The mean nearest-neighbour distance of AlBSbN (R3m) should come to 1.804 Å, within 0.002 Å. Runs with PET-OMat-S in UPET search for the thickness of a film with (11-20) faces that gives it. We can run at 5.1, 6.8, 8.5 and 10.2 Å only.

The first run, at 8.5 Å, gives 1.798 Å. The result is too low. To find the direction, a second run is made at 5.1 Å, which gives 1.774 Å. That step went the wrong way, so the next run is at 10.2 Å: 1.805 Å. This meets the target of 1.804 Å within tolerance, and no further runs are needed.